# Which pressure sets the mean nearest-neighbour distance of Fe3Si (Fm-3m) to a given value

The aim is the pressure at which Fe3Si (Fm-3m) has a mean nearest-neighbour distance of 2.4259 Å (tolerance 0.0030 Å). Runs were done with PBE in VASP. There are no runs outside 0, 5, 10 and 20 GPa, so intermediate settings cannot be checked.

A first run at 20 GPa yields 2.3608 Å. Current result: too low. Pressure usually brings the atoms closer together, so the correction points one way, and 5 GPa is the next run. It gives 2.4073 Å.

The last two runs, joined by a straight line, reach the target at roughly -1.0 GPa. At 0 GPa, the nearest possible setting, the result is 2.4249 Å. This meets the target within the tolerance. Total: three runs.